Let's search 13 crystals that contain oxygen for one whose maximum zone-centre phonon frequency without LO shift comes to 1064 cm⁻¹, within 30 cm⁻¹, calculating one candidate at a time with PBE in Quantum ESPRESSO.

Earlier calculations have the mean nearest-neighbour distance for all the candidates, listed below.

```
candidate                  mean nearest-neighbour distance (Å)
HfGeO3 (cubic perovskite)                                2.218
CaNbO3 (cubic perovskite)                                2.178
Bi2SeO2 (I4/mmm)                                         2.541
CaZrO3 (P4mm)                                            2.095
AlInO3 (R3c)                                             1.951
ScAl3O6 (P-3m1)                                          1.905
ZnBe3O4 (Amm2)                                           1.670
HfSi2O6 (C2)                                             1.663
SiGeO4 (F-43m)                                           1.636
Sr2ZnWO6 (Fm-3m)                                         2.128
LaAgSeO (P3m1)                                           2.482
TaCdO3 (cubic perovskite)                                2.179
SnCO4 (I-4)                                              1.500
```

Going by earlier results for crystals that contain oxygen, those whose mean nearest-neighbour distance is larger mostly have a maximum zone-centre phonon frequency without LO shift that is lower. That steers the next pick.

Starting with TaCdO3, we get a maximum zone-centre phonon frequency without LO shift of 520 cm⁻¹.

The result lies below the target. The next candidate therefore has a smaller mean nearest-neighbour distance, namely SiGeO4 at 1.636 Å, and gives 1125 cm⁻¹.

If the change between the last two results were linear, the target would sit at a mean nearest-neighbour distance of about 1.691 Å. Among those left, ZnBe3O4 is closest at 1.670 Å. It gives 891 cm⁻¹.

Below the target. Next is HfSi2O6, whose mean nearest-neighbour distance is smaller at 1.663 Å, giving 1063 cm⁻¹.

That matches 1064 cm⁻¹, so the search ends here after four runs.